The aim is to find the biaxial strain in the (11-20) plane at which the mean nearest-neighbour distance of CdZnS2 (P3m1) comes to 2.395 Å, within 0.002 Å. Calculations with PBEsol in VASP 6.6.1 are used for this. The available settings are limited to 0, +1.5, +3 and +4.5 %, and no runs can be made at other values.

Starting at 0 %, the result is 2.382 Å.

As stretching a crystal usually moves its atoms apart, and the present result is too low, the setting +1.5 % lies on the appropriate side. Its run gives 2.394 Å.

This is within the tolerance, and the search ends here.